We wish to determine the pressure that brings the product of resistivity and mean free path of In (I4/mmm) to 6.884 ×10⁻¹⁶ Ω m², to within 0.010 ×10⁻¹⁶ Ω m². The calculations are made in the unnamed code with PBEsol. It should be kept in mind that runs are possible at 0, 0.5, 1 and 1.5 GPa and at no other settings.

At 0 GPa, the calculated value is 6.942 ×10⁻¹⁶ Ω m².

Since the first run sat at the edge of the available settings and its value was too high, the remaining settings all lie on one side. Of these, 0.5 GPa is tried next and gives 6.882 ×10⁻¹⁶ Ω m².

With this result the target is met within the tolerance. In total the search required two runs.

If we interpolate between the results, we find that exactly 6.884 ×10⁻¹⁶ Ω m² would be obtained at approximately 0.483 GPa.